The search described here concerns the share of Pd replaced by Ni at which the density of Pd4SiGe3 (P2_1/m) attains 9.020 g/cm³, allowing a deviation of 0.060 g/cm³. It relies on calculations with PBEsol, run in the unnamed code. Only the settings 0, 25, 62.5, 75 and 100 % are accessible to calculation.

At 25 %, the first run produces a value of 8.723 g/cm³.

The result lies below the target. Since one run alone does not show which way to go, a further calculation follows at 0 %. It yields 8.992 g/cm³.

The target is thereby reached within the tolerance, and the search closes after two runs.